In this part I wanted to find out which of 11 platinum-doped crystals has a substitution energy of 3.23 eV, within 0.30 eV. I calculated the substitution energy for one candidate at a time with PBEsol in the unnamed code. Earlier calculations give the distance to the site's neighbours for every candidate. I list them below.

| candidate | crystal structure | defect | mean distance to neighbours (Å) |
|---|---|---|---|
| Ge3N4 | P6_3/m | Pt-doped, cell of 28 atoms | 2.01 |
| LiNbO3 | R3c | Pt-doped, cell of 70 atoms | 2.30 |
| ThNi2 | cubic Laves | Pt-doped, cell of 24 atoms | 2.61 |
| SiO2 | P4_2/mnm | Pt-doped, cell of 48 atoms | 1.94 |
| Ni3Cu3Sn2 | Pmm2 | Pt-doped, cell of 32 atoms | 2.70 |
| FeNi3 | Cu3Au type | Pt-doped, cell of 32 atoms | 2.53 |
| Rh3Si2 | P-3m1 | Pt-doped, cell of 30 atoms | 2.67 |
| TaPd3 | I4/mmm | Pt-doped, cell of 36 atoms | 2.77 |
| TiSi | Pnma | Pt-doped, cell of 32 atoms | 2.60 |
| Ti | hcp | Pt-doped, cell of 36 atoms | 2.85 |
| ZnS | zinc blende | Pt-doped, cell of 32 atoms | 2.36 |

For platinum-doped crystals, earlier results suggest that the substitution energy is mostly lower when the distance to the site's neighbours is larger. I used this rule to pick candidates.

The first candidate I calculated was Pt-doped LiNbO3, and its substitution energy came out as 6.96 eV. Because the result was too high, I looked for a larger distance to the site's neighbours and chose Pt-doped ThNi2 at 2.61 Å. I got −1.12 eV. I drew a straight line through my last two results, which reaches the target at a distance to the site's neighbours of roughly 2.44 Å. I therefore chose Pt-doped ZnS, whose distance to the site's neighbours is 2.36 Å, and got 3.18 eV. This crystal is the one I was looking for, so the search ended there.